What strain along [001] under uniaxial stress brings the uniaxial stress of ZrW3Se8 (Pmm2) to 1.64 GPa? We accept anything within 0.20 GPa and find it with PBE+D3(BJ) calculations in GPAW. The list of possible settings is short: -1, -0.5, +0.5 and +1 %. Nothing outside that list can be run.

First we try +0.5 %. The result is 0.80 GPa.
Here the physics tells us where to go: more stretching needs more tensile stress. Our value is too low, so we step to +1 % and get 1.59 GPa.
Close enough, so no further runs are needed.